The goal is a mean nearest-neighbour distance of 2.032 Å for Mn4AlGaB4 (C2/m), within 0.001 Å. The setting varied is the biaxial strain in the (010) plane. Calculations use CHGNet 0.3.0 in the chgnet package. Only the settings 0, +0.5, +1 and +1.5 % are available for runs.

Run one uses 0 %. It yields 2.018 Å. The current value is too low. It is known that stretching a crystal usually moves its atoms apart. The search therefore moves to +1 %, which gives 2.029 Å. The linear estimate through the two latest points is +1.27 %. Rounded to an available setting, this is +1.5 %. The calculation there gives 2.032 Å. The result matches the target of 2.032 Å within the tolerance. No further runs are needed.